# Finding the strain along [1-100] under uniaxial stress that gives AuSn (NiAs type) a target Fermi velocity

Target: a Fermi velocity of 11.031 ×10⁵ m/s for AuSn (NiAs type), within 0.020 ×10⁵ m/s. Setting varied: strain along [1-100] under uniaxial stress. Each run is calculated with TM in VASP. Only the settings 0, +1, +2 and +3 % are supported for runs.

The initial run is made at +1 % and gives 11.319 ×10⁵ m/s. With one result too high and no direction known, the next run goes to +2 %. It gives 11.172 ×10⁵ m/s. The linear estimate from the last two runs is about +3.0 %. The run at +3 %, the closest available setting, gives 11.022 ×10⁵ m/s. That lies within the tolerance, which ends the search.